Among 10 crystals of space group Cm, the task is to identify a crystal whose minimum direct gap equals 1.530 eV within 0.030 eV. Each candidate in turn is calculated with PBE in CP2K 2026.2. The crystal structures were not relaxed with the method used for the properties but, in a preceding step, with rev-vdW-DF2. The mean atomic mass of every candidate is already known and is listed in the following table.

| candidate | mean atomic mass (u) |
|---|---|
| Sn3PbO4 | 78 |
| Al2B4PN5 | 17 |
| ZnCdGe2O4 | 48 |
| SrSn3O4 | 63 |
| GePb7O8 | 103 |
| BaSn3O4 | 70 |
| CdGe2SnO4 | 55 |
| GePb3O4 | 95 |
| WMoTe4 | 132 |
| Hf2Se3S | 104 |

Earlier results for crystals of space group Cm indicate that a higher mean atomic mass mostly goes together with a smaller minimum direct gap. The choice of candidates was based on this.

Starting with GePb7O8, the calculated minimum direct gap is 1.134 eV. The value falls short of the target, and the search therefore moves to a lower mean atomic mass. For BaSn3O4, with a mean atomic mass of 70 u, the result is 0.879 eV. With BaSn3O4, the result moved in the direction opposite to the one suggested by the mean atomic mass. The rule of thumb is thus only approximate, and the search proceeds. Since the result lies below the target, the next candidate should have a lower mean atomic mass. This is Al2B4PN5, with 17 u, and its calculation gives 1.548 eV. This value meets the target within the tolerance, so this crystal is the one being looked for.